# Finding the biaxial strain in the (010) plane that sets the minimum direct gap of InTlTeSe (Ima2)

The target is a minimum direct gap of 0.499 eV for InTlTeSe (Ima2), within 0.010 eV. The setting to vary is the biaxial strain in the (010) plane. Each run uses PBE in VASP. Relaxation of the structures was done earlier, with PBEsol. Runs are possible only at -2, -1, 0, +1 and +2 %.

At 0 %, the first run gives 0.401 eV. Too low. One point cannot show the direction. We try +1 % and get 0.459 eV. A linear estimate from the last two runs gives about +1.7 %. The closest setting we can use is +2 %. The result is 0.528 eV. The results for +1 % and +2 % bracket 0.499 eV. Both miss the tolerance. We report +2 % as the closest, with 0.528 eV. A straight line through the two results gives about +1.6 % for the target.